Which of 11 crystals that contain zirconium has a density of 6.62 g/cm³, to within 0.10 g/cm³? To answer this, candidates are calculated one after another with PBE in the unnamed plane-wave code. Known values of the mean atomic mass are listed for each candidate in the table below.

```
candidate           mean atomic mass (u)
ZrTiTa2Si4 (Pmm2)                  76.67
ZrCrSiN3 (P3m1)                    35.55
Zr2CrB2 (P4/mbm)                   51.21
Ba2ZrHfO6 (P4/mmm)                 64.04
ZrCo2Si2 (I4/mmm)                  53.05
ZrHfO4 (Pmn2_1)                    55.62
Zr3Hf3N8 (Imm2)                    65.80
CaZr2SnO6 (P4/mmm)                 43.72
ZrTiTa2Si3Ge (Pm)                  82.23
ZrHf2Ta2N5 (Imm2)                  88.01
Zr3TiO8 (Amm2)                     37.46
```

Since earlier results for crystals that contain zirconium show a higher density mostly where the mean atomic mass is higher, the candidates are chosen with this in view.

The search begins with Zr3Hf3N8, which gives 8.05 g/cm³. As the result exceeds the target, the next candidate should have a lower mean atomic mass. ZrCo2Si2, at 53.05 u, is chosen and yields 6.50 g/cm³. A straight line through the last two results puts the target at a mean atomic mass of about 54.04 u. Of the remaining candidates, ZrHfO4 comes closest, at 55.62 u, and gives 7.13 g/cm³. On the basis of the results so far and the rule that guided the search, the wanted crystal should have a mean atomic mass between 53.05 u and 55.62 u. None of the remaining untried candidates lies in that range, so the search ends here without a match. The closest result was that of ZrCo2Si2, with 6.50 g/cm³.